## Screening crystals that contain nickel for a target shear modulus

Worked exercise: from a list of 9 crystals that contain nickel, identify one with a shear modulus of 49 GPa, give or take 2 GPa. The calculations use vdW-DF-cx in SIESTA and are done one by one.

Earlier calculations have provided the volume per atom for every candidate. These are collected in the following table.

| candidate | volume per atom (Å³) |
|---|---|
| NiSi2 (fluorite) | 13.4 |
| Li2InNi (F-43m) | 14.9 |
| NiCl2 (R-3m) | 19.3 |
| Ni2PI (P-6m2) | 16.8 |
| HfNiGe (half-Heusler) | 16.4 |
| Ni2AgSn (Heusler) | 14.5 |
| HfNiSi (half-Heusler) | 15.9 |
| NiCl2 (CdI2 type) | 19.1 |
| Zn2NiCu (Pmmm) | 12.0 |

Previous results for crystals that contain nickel suggest that a larger volume per atom generally accompanies a lower shear modulus. The choice of candidate is guided by this.

1. For the first candidate, Ni2AgSn, we obtain a shear modulus of 36 GPa.
2. Since the value is too low, we choose NiSi2, with a smaller volume per atom of 13.4 Å³, and obtain 50 GPa.

This is the crystal we were looking for, so the search ends here.